Finding the pressure that gives WMoS4 (P-6m2) a chosen lattice parameter a

For WMoS4 (P-6m2), the lattice parameter a depends on the pressure. The search seeks a lattice parameter a of 3.1431 Å, within 0.0006 Å. The calculations use SevenNet 0.13.0 with SevenNet-0+D3(BJ). Runs can be made at 0, 0.5, 1 and 1.5 GPa only.

The first run is made at 0 GPa. The result is 3.1540 Å. So far the value was too high. The search moved to 0.5 GPa because pressure usually shortens the lattice parameters. This run gave 3.1500 Å. The last two runs define a straight line. It meets the target at about 1.36 GPa. The next run is at 1.5 GPa, the nearest setting. The result is 3.1428 Å. The value is within the tolerance of the target, so the search stopped.